Task: find which of 12 crystals of space group Pmm2 had an effective electron mass of 0.306 mₑ, within 0.040 mₑ. The effective electron mass was calculated with r2SCAN in VASP, one candidate at a time.

The table below records the minimum direct gap of the candidates, taken from earlier calculations.

```
candidate     minimum direct gap (eV)
Cs2Sn2Br3Cl3                      1.1
TaNbS5                            1.2
Al3InSbP3                         1.3
Al4SbAs2P                         1.1
Cd4TeSe2S                         0.8
RbYSeO                            1.2
YAlIn2N4                          0.8
Sr2HfTiO6                         3.1
AlGaIn2Sb4                        0.4
MgZn3O4                           1.7
Rb2TaNbO6                         2.9
HfSnPb2O6                         3.3
```

The next candidate was chosen using earlier results for crystals of space group Pmm2, in which a larger minimum direct gap mostly came with a larger effective electron mass.

The first crystal calculated was Sr2HfTiO6, with a result of 1.341 mₑ.

Above target, so the search went to AlGaIn2Sb4, whose minimum direct gap of 0.4 eV is smaller. Result: 0.033 mₑ.

To bring the value up toward the target, a larger minimum direct gap was tried: Cs2Sn2Br3Cl3, at 1.1 eV, which gave 0.253 mₑ.

A linear estimate gave a minimum direct gap of about 1.3 eV for the target. Among the remaining crystals, Al3InSbP3 (1.3 eV) came nearest. It gave 0.301 mₑ.

The value fell within the tolerance, so the search ended with this crystal.